Using PBE in Quantum ESPRESSO, we search for the thickness of a film with (110) faces at which the minimum direct gap of GaP (zinc blende) equals 1.852 eV to within 0.020 eV. We should keep in mind that runs are possible only at 3.9, 7.8, 11.7 and 15.6 Å.

At 11.7 Å, the first calculation gives a value of 1.755 eV.
That lies below the target. With only one run we do not yet know which way to move, so we add a run at 15.6 Å, which yields 1.694 eV.
That step moved away from the target, so the next run is at 3.9 Å, on the other side, and it yields 2.055 eV.
The target now lies between the results at 3.9 Å and 11.7 Å, so we try 7.8 Å, which lies between them. It gives 1.865 eV.
This meets the target of 1.852 eV within the tolerance, which brings the search to an end.